**Tuning the band gap of MgTiBi2O6 (R3) by biaxial strain in the (0001) plane**

For MgTiBi2O6 (R3), the band gap depends on the biaxial strain in the (0001) plane. Using RPBE in SIESTA 5.4.2, we search for the biaxial strain in the (0001) plane that gives 2.598 eV, within 0.006 eV. Structural relaxation was carried out separately, with LDA, prior to these calculations. Consider only -1.6, -0.8, 0, +0.8 and +1.6 %, since runs at any other setting are not possible here.

Start with 0 %. The result is 2.676 eV. This is too high. One run does not show which direction lowers the value, so a second run is made at +0.8 %. It gives 2.652 eV. The value moved toward the target but did not reach it, so we continue to +1.6 %. The result is 2.599 eV. The result is within the tolerance of the target value, so no further run is needed. The search took three runs.

All runs are tabulated below in the order performed.

| strain (%) | band gap (eV) |
|---|---|
| 0 | 2.676 |
| 0.8 | 2.652 |
| 1.6 | 2.599 |